The lattice parameter a of Al3In2As3P2 (R3m) should come to 3.948 Å, within 0.006 Å. I searched for the pressure that does this, using MACE-MPA-0+D3(BJ) in MACE. Keep in mind that the settings are limited to 0, 2, 4 and 8 GPa.

The first run, at 0 GPa, gave 4.057 Å. The value so far is too high. We know that pressure usually shortens the lattice parameters. So I tried 4 GPa next. It gives 3.996 Å. Drawing a straight line through the last two points gives about 7.1 GPa. The closest I could run was 8 GPa, which gave 3.947 Å. This lies within the tolerance of the target. The search took three runs.